**Finding a crystal with a chosen ionisation energy among films with (110) faces that contain nitrogen**

The task is to pick, from 12 films with (110) faces that contain nitrogen, a crystal whose ionisation energy is 5.574 eV, give or take 0.100 eV. Each candidate is calculated in turn with r2SCAN, using the unnamed code.

The table below lists the band gap of each candidate, known from earlier calculations.

```
candidate        crystal structure                   film  band gap (eV)
HC2N3(110)                  Cmc2_1                  7.7 Å           3.38
Mg2SbN3(110)                Cmc2_1                 15.4 Å           1.57
LiGe2N3(110)                Cmc2_1                  4.8 Å           2.56
GaN(110)               zinc blende                 11.1 Å           1.93
Cd2Ge2As3N(110)                  –  8 Å, N at the surface           0.78
Si2N2O(110)                 Cmc2_1                 14.1 Å           4.33
Ba3ZnN2O(110)               P4/mmm                  5.7 Å           0.93
In2PN(110)                       –  8 Å, N at the surface           0.21
YSc3InN5(110)                 I4mm                  6.9 Å           1.23
Sc3In2N5(110)                 C2/m                  9.1 Å           1.00
Sc4InN5(110)                I4/mmm                  6.8 Å           1.37
BN(110)                zinc blende                  7.6 Å           3.04
```

Earlier calculations on films with (110) faces that contain nitrogen show a trend that guides our choice: crystals of this kind with a larger band gap mostly have a higher ionisation energy.

To begin, we calculate HC2N3(110) and obtain an ionisation energy of 6.816 eV.

The result is above the target. Moving to a smaller band gap leads to LiGe2N3(110), whose band gap is 2.56 eV. The calculation gives 5.545 eV.

We can stop here: this crystal meets the target of 5.574 eV.